Calculations with PET-OMat-S in UPET, carried out for one candidate at a time, are used to find which of 10 crystals that contain indium has a minimum optical phonon frequency of 41.34 cm⁻¹ within 3.00 cm⁻¹.

Values of bulk modulus for the candidates, obtained in earlier calculations, are collected in the table below.

```
candidate   structure  bulk modulus (GPa)
YSc2InN4         Pmmm               170.2
YInN2           P-3m1               154.7
In5SbAs4        I-4m2                45.6
AlInB2N4        P-4m2               224.3
Al6In            C2/m                57.3
ZnGaInTe4         I-4                27.0
AlGa4InAs6         Cm                58.9
In2NiCu4Ag         Pm               109.7
Sc4Al3InN8       C2/m               199.2
Sc3In2N5         C2/m               178.2
```

For crystals that contain indium, previous results show a higher minimum optical phonon frequency in most cases where the bulk modulus is higher. This relation directs the search.

The initial calculation, for YInN2, yields 60.47 cm⁻¹.

A result above the target calls for a crystal with a lower bulk modulus. The next candidate, In2NiCu4Ag (109.7 GPa), gives 54.33 cm⁻¹.

This is too high, so a crystal with a lower bulk modulus is taken next: Al6In, whose bulk modulus is 57.3 GPa. It gives 43.26 cm⁻¹.

With its result inside the tolerance, this crystal is the one sought, and no further candidates are examined.